Which share of Ca replaced by Mg gives CaCN2 (R-3m) a mean nearest-neighbour distance of 1.471 Å? The tolerance is 0.003 Å. Runs with PET-OMAD-S in UPET settle this. Runs are available only at the following settings: 0, 33.3, 66.7 and 100 %.

A first calculation at 0 % yields 1.536 Å. The first setting tried was the outermost one available. The value it produced was too high. Only one direction is left open. The next run uses 33.3 % and returns 1.514 Å. The last two runs define a straight line. It meets the target at about 98 %. At 100 %, the nearest setting, the value is 1.471 Å. The target is met at 100 %. The value there is 1.471 Å. The search used three runs.